Dependence of the lattice parameter a of Bi2Sb2Te3Se3 (Cm) on share of Te replaced by S

Calculations with PBE+D3(BJ) in VASP are used to locate the share of Te replaced by S at which the lattice parameter a of Bi2Sb2Te3Se3 (Cm) equals 7.22 Å to within 0.02 Å. Runs are available only at 0, 16.7, 66.7, 83.3 and 100 %.

The first run, at 83.3 %, gives 7.00 Å. Too low, but one run gives no direction. A second run at 100 % yields 6.96 Å. That moved away from the target. The search turns to the other side, at 66.7 %, giving 7.03 Å. The change was in the right direction but too small. Going further, to 16.7 %, gives 7.23 Å. This is within the tolerance, and the search ends.